Which strain along [110] under uniaxial stress gives BaTiO3 (P4mm) the transverse strain we want?

I want the transverse strain of BaTiO3 (P4mm) to come to 1.1 %, within 0.1 %, and I search for the strain along [110] under uniaxial stress that achieves this with SevenNet-l3i5 calculations in SevenNet. Keep in mind that the calculations cover just -2.4, -1.2, +1.2 and +2.4 %. Values in between were not computed.

Starting at −1.2 %, I obtain 0.5 %.

The current result is too low. I use the fact that a crystal that is stretched in one direction usually shrinks across it to choose the side, and run −2.4 %. The result is 1.1 %. The result lies within the tolerance, so I am done after two runs.